The question here is which of 11 crystals that contain titanium has a density of 4.18 g/cm³, within 0.10 g/cm³. I calculated the density for one candidate at a time with PBE in the unnamed plane-wave code.

The search draws on the known mean atomic mass of each candidate, given in this table.

```
candidate	mean atomic mass (u)
Ti2NiSi3 (Pmmn)	39.8
Zr3TiC4 (Pm-3m)	46.2
TiSb2N3 (R-3m)	55.6
Ti3Al (P6_3/mmc)	42.6
TiTe2 (P6_3/mmc)	101.0
Ti5W (P-6m2)	70.5
TiAl2C2 (P6/mmm)	25.2
CaTiO3 (cubic perovskite)	27.2
TiSi (Pnma)	38.0
TiGeSe4 (P-3m1)	72.7
MgTiF4 (P4/mmm)	24.7
```

In earlier results for crystals that contain titanium, those with a higher mean atomic mass mostly had a higher density. I relied on this when choosing the next candidate.

I began with TiTe2, which gave 6.97 g/cm³.

The value was too high. TiSb2N3 has a lower mean atomic mass (55.6 u) and gave 6.43 g/cm³.

With the result too high, a lower mean atomic mass was called for, and MgTiF4 (24.7 u) came next, giving 3.79 g/cm³.

A straight line through the last two results put the target at a mean atomic mass of about 29.3 u. Of the remaining candidates, CaTiO3 came nearest (27.2 u) and gave 3.86 g/cm³.

The value was too low. TiSi has a higher mean atomic mass (38.0 u) and gave 4.23 g/cm³.

With this result inside the tolerance, this crystal is the one sought, found after five runs.